Log: screening films that contain strontium by surface energy

I am searching 15 films that contain strontium for a surface energy of 0.81 J/m², within 0.02 J/m², calculating one candidate at a time with SevenNet-0 in SevenNet 0.13.0.

The mean nearest-neighbour distance for every candidate is known from previous runs. Here they are:

```
candidate          crystal structure    film  mean nearest-neighbour distance (Å)
SrNb2PbO6(100)                 I-42m   8.6 Å                                2.101
BaSrHf2O6(100)                 I-42m   8.7 Å                                2.139
SrAuBi(11-20)               P6_3/mmc   9.8 Å                                2.937
SrCu2O3(100)                    Cmmm   7.8 Å                                2.005
Sr2MgSb2(100)                 Cmc2_1   9.5 Å                                3.005
Sr2ZnCu2S2O2(100)             I4/mmm   7.9 Å                                2.252
Sr2ZrTiO6(100)                  I4/m  11.4 Å                                2.068
SrCO3(010)                      Pnma  10.3 Å                                1.532
Sr4As2O(100)                  I4/mmm  12.0 Å                                2.759
RbSrCO3F(11-20)                P-6m2  13.2 Å                                1.858
SrNi2As2(101)                 I4/mmm  11.6 Å                                2.473
Sr2TiO4(100)                  I4/mmm   9.7 Å                                2.103
SrCd(110)                  CsCl type  14.0 Å                                3.437
SrFe2As2(101)                 I4/mmm   7.4 Å                                2.468
SrSi2(001)                    P4_132   6.5 Å                                2.663
```

From what I have seen before for films that contain strontium, the surface energy tends to fall as the mean nearest-neighbour distance rises. I pick candidates on that basis. Starting with Sr4As2O(100), I get a surface energy of 0.48 J/m². To bring the value up I chose SrNb2PbO6(100), whose mean nearest-neighbour distance of 2.101 Å is smaller. Its result is 0.71 J/m². By a straight line through the last two points, the target lies at a mean nearest-neighbour distance of about 1.815 Å. Of the candidates left, RbSrCO3F(11-20) is closest with 1.858 Å. It gives 0.43 J/m². With RbSrCO3F(11-20) the result got further from the target, so the mean nearest-neighbour distance alone does not decide it. To bring the value up I chose SrCO3(010), whose mean nearest-neighbour distance of 1.532 Å is smaller. Its result is 0.80 J/m². SrCO3(010) comes out at 0.80 J/m², which meets the target of 0.81 J/m².